This page records a search among 11 crystals that contain nickel for a mean nearest-neighbour distance of 2.67 Å (tolerance 0.01 Å). Each candidate was calculated individually with PBEsol as implemented in VASP 6.6.1. For every candidate, the mean atomic mass is known beforehand and given below.

```
candidate    structure  mean atomic mass (u)
CaNiGeH         P4/nmm                  43.1
ZrNi4Sn          F-43m                  74.1
CoNiPdSi6         Imm2                  43.6
MnFe2Ni7Pd2       P4mm                  65.9
Ni4CuAgSn2        R-3m                  80.5
TiCoNi2Si4          Pm                  42.1
HfVNiSi2         I-4m2                  68.9
NiAg         NiAs type                  83.3
Al2CoNi           Cmmm                  42.9
Sc2Ni2SnTe         R3m                  75.6
FeNi6Pd         P4/mmm                  64.3
```

Within crystals that contain nickel, the mean atomic mass and the mean nearest-neighbour distance have mostly risen together in earlier results, those with a higher mean atomic mass having a larger mean nearest-neighbour distance. The next candidate is chosen accordingly.

The value obtained for TiCoNi2Si4, the starting candidate, is 2.34 Å. As the result falls short of the target, the search moves to a higher mean atomic mass. The next candidate, NiAg (83.3 u), yields 2.67 Å. The result falls within the tolerance, so this crystal is the one that was looked for, and the search ends after two runs.